## Refractive index of TiO2 (P6_3/mmc) as a function of share of Ti replaced by Ge

Sought: the share of Ti replaced by Ge that gives TiO2 (P6_3/mmc) a refractive index of 1.592, within 0.010. All runs were made with PBEsol in VASP. No settings other than 0, 25, 50, 75 and 100 % were considered in the calculations.

The first run, at 25 %, gives 1.710.
The result lies above the target. To find the direction, a second run is performed at 75 %, which yields 1.587.
The deviation from the target is within the tolerance. The search was therefore closed.